### Finding the biaxial strain in the (001) plane at which Ti2C (Fd-3m) has the desired volume per atom

At what biaxial strain in the (001) plane does the volume per atom of Ti2C (Fd-3m) reach 12.997 Å³, within 0.030 Å³? This is determined by calculations with GFN1-xTB in tblite 0.8.0. Runs may be made at -1.5, 0, +1.5 and +3 %. No other settings are possible.

At −1.5 %, the first calculation yields 12.506 Å³. It is known that stretching a crystal usually gives it more volume. With the current value too low, this points to +1.5 % as the next setting, which gives 12.871 Å³. Drawing a straight line through the last two results places the target at about +2.5 %. The run is made at +3 %, the nearest setting, and gives 13.018 Å³. The result lies within the tolerance of the target value, so the search is complete after three runs.